At which thickness of a film with (10-10) faces does the mean nearest-neighbour distance of Sc2InN3 (P-3m1) reach 2.0806 Å, within 0.0060 Å? This question is answered by calculations with PBEsol in the unnamed plane-wave code. The setup permits calculations at 5.6, 8.4, 11.2 and 14 Å, and no other values can be chosen.

At 11.2 Å, the calculation yields 2.1182 Å. The result exceeds the target. With only one run, the direction is not yet known, so 8.4 Å is tried next, giving 2.0793 Å. This result lies within the tolerance of the target, and the search ends here.